**Finding the biaxial strain in the (0001) plane that gives Si3N4 (P6_3/m) a chosen density**

At what biaxial strain in the (0001) plane does the density of Si3N4 (P6_3/m) reach 3.022 g/cm³, within 0.009 g/cm³? We answer this with calculations using SevenNet-l3i5 in SevenNet 0.13.0. Only the following settings are available for runs: 0, +1.2, +2.4 and +3.6 %.

Starting at +3.6 %, we find 2.957 g/cm³. Here stretching a crystal usually lowers its density. With the value so far too low, that places the next run at +1.2 %, and the result there is 3.076 g/cm³. Drawing a straight line through the last two results, we expect the target near +2.3 %. We run at +2.4 %, the closest setting available, and obtain 3.016 g/cm³. The value falls within the tolerance, so no further runs are needed. In all, the search took three runs.